**Tuning the lattice parameter a of Sc2GaInO6 (P-6m2) by pressure**

Target: a lattice parameter a of 3.416 Å for Sc2GaInO6 (P-6m2), within 0.002 Å. Setting varied: pressure. Method: SevenNet-l3i5 in SevenNet. The data set covers 0, 1.5, 3 and 6 GPa and no other settings.

The first run, at 1.5 GPa, gives 3.438 Å.

Because pressure usually shortens the lattice parameters, a value that is too high calls for a move to 6 GPa. The run with 6 GPa gives 3.415 Å. The result is within the tolerance, so no further run is needed.